The aim of this numerical experiment is to find, among 14 crystals of space group I-4, one whose band gap is 0.585 eV within 0.060 eV. The band gap is calculated with WC in Quantum ESPRESSO 7.5, one candidate at a time. All calculations start from crystal structures that had been relaxed beforehand with r2SCAN.

The candidates are listed below together with their mean atomic mass, which is known beforehand.

| candidate | mean atomic mass (u) |
|---|---|
| AlGaAg2S4 | 55.09 |
| Cd2SiGeP4 | 56.18 |
| GaIn4As5 | 90.36 |
| CuAgHgSnSe4 | 100.83 |
| GaIn4N5 | 59.90 |
| MgCdSi2P4 | 39.60 |
| BeAg2GeS4 | 53.20 |
| In2CuAgTe4 | 113.93 |
| BeCdGe2As4 | 70.80 |
| Tl2CuAgTe4 | 136.32 |
| MgCdSi2As4 | 61.57 |
| Al2CuAgTe4 | 91.97 |
| GaIn4Sb5 | 113.78 |
| GaIn4P5 | 68.39 |

Among crystals of space group I-4, a higher mean atomic mass has in earlier results mostly gone together with a smaller band gap. The search uses this to decide which candidate to try.

For BeAg2GeS4, with which the search opens, the result is 1.385 eV.

This is too high, so the next candidate should have a higher mean atomic mass. We choose GaIn4As5, whose mean atomic mass is 90.36 u, and obtain 0.000 eV.

By a straight line through the last two results, the target lies near a mean atomic mass of 74.66 u. BeCdGe2As4 comes closest among the rest (70.80 u) and gives 0.282 eV.

The straight line through the last two results hits the target near 49.78 u in mean atomic mass. Of the crystals left, AlGaAg2S4 is nearest, with 55.09 u. It comes out at 1.398 eV.

From the last two results on a straight line, the target lies at about 66.53 u in mean atomic mass. The run on GaIn4P5 (68.39 u) gives 0.625 eV.

The crystal therefore matches the target within the tolerance and is the one the search was looking for.